At which pressure does the lattice parameter a of AlBN2 (R3m) reach 2.848 Å, within 0.002 Å? We answer this with PBEsol calculations in VASP. The choice of settings is limited to 0, 2.5, 5 and 10 GPa.

A first run at 2.5 GPa returns 2.837 Å. So far the result is too low. We know that pressure usually shortens the lattice parameters. This points to 0 GPa as the next setting, which gives 2.847 Å. The target is reached at 0 GPa, with 2.847 Å. This took two runs.